One at a time, 13 crystals with the rock-salt structure are calculated with LDA in VASP until one shows a transverse speed of sound of 2.24 km/s, within 0.10 km/s.

Each candidate's mean atomic mass is known beforehand and appears in the table below.

| candidate | mean atomic mass (u) |
|---|---|
| LaSe | 109 |
| ScN | 29 |
| BaTe | 132 |
| CaTe | 84 |
| LiI | 67 |
| SnS | 75 |
| HfC | 95 |
| KH | 20 |
| KF | 29 |
| SrS | 60 |
| NbGe | 83 |
| ZrN | 53 |
| SrTe | 108 |

Earlier results for crystals with the rock-salt structure show that those with a higher mean atomic mass mostly have a lower transverse speed of sound, which guides the choice among these candidates. First comes SnS, with a transverse speed of sound of 2.51 km/s. Next, because the value is too high, comes NbGe, whose mean atomic mass of 83 u is higher. Its result is 2.78 km/s. With NbGe, the result moved further from the target, against the guide, so the mean atomic mass alone does not settle the matter. The search goes on. With the result above the target, HfC is chosen for its higher mean atomic mass of 95 u. It gives 3.87 km/s. The result for HfC went the wrong way, which shows that the mean atomic mass is not the only thing that counts. The search continues from here. Since the result is too high, the next candidate has a higher mean atomic mass. This is BaTe, at 132 u, and it gives 1.88 km/s. Next, because the value is too low, comes LaSe, whose mean atomic mass of 109 u is lower. Its result is 2.31 km/s. Since this is within the tolerance of the target value, this crystal is the one that was looked for, found after five runs.